Using PBEsol in VASP, we look for the pressure at which the volume per atom of CsLaCl4 (R-3m) equals 27.6 Å³ to within 0.2 Å³. Only the settings 0, 1.5, 3, 4.5 and 6 GPa can be computed, and the search is restricted to these values.

At 0 GPa, the first calculation gives 32.5 Å³.
The result so far is too high, and pressure lowers the volume per atom. On that basis the search continues with 3 GPa, which returns 29.5 Å³.
Drawing a straight line through the last two results, we expect the target at about 4.9 GPa. The nearest setting we can use is 4.5 GPa, and it gives 28.5 Å³.
The last two points, joined by a straight line, suggest about 5.8 GPa. We take the nearest available setting, 6 GPa, which gives 27.6 Å³.
That is close enough to the target of 27.6 Å³, and the search stops after four runs.